Tuning the mean nearest-neighbour distance of RbBr (CsCl type) through the strain along [110] under uniaxial stress

This part of the report searches for the strain along [110] under uniaxial stress that gives RbBr (CsCl type) a mean nearest-neighbour distance of 3.5493 Å, within 0.0010 Å, based on calculations with r2SCAN in VASP. Only the settings 0, +0.75, +1.5 and +2.25 % were available for the runs.

At +1.5 %, the first calculation gives 3.5576 Å. The result is above the target, but with only one run it is not clear in which direction to change the setting, so I ran a second calculation at 0 %, giving 3.5752 Å. A linear estimate from the last two runs puts the target near +2.21 %, so I chose the nearest available setting, +2.25 %, where the result is 3.5496 Å. This value is sufficiently close to the target, and so no further runs were needed.